# Lattice parameter a of ZnO (zinc blende) as a function of share of O replaced by Cl

We seek the share of O replaced by Cl at which ZnO (zinc blende) has a lattice parameter a of 4.55 Å, to within 0.01 Å. The lattice parameter a is calculated with PBEsol using Quantum ESPRESSO. Consider only 0, 6.25, 12.5 and 25 %, since runs at any other setting are not possible here.

At 6.25 %, the calculation yields 4.61 Å.

Since the value is too high and one run does not fix the direction, a second point is taken at 12.5 %. It gives 4.68 Å.

A straight line through the last two runs reaches the target at about 0.9 %. The nearest available setting is 0 %, which gives 4.55 Å.

The tolerance is satisfied, and the search is complete.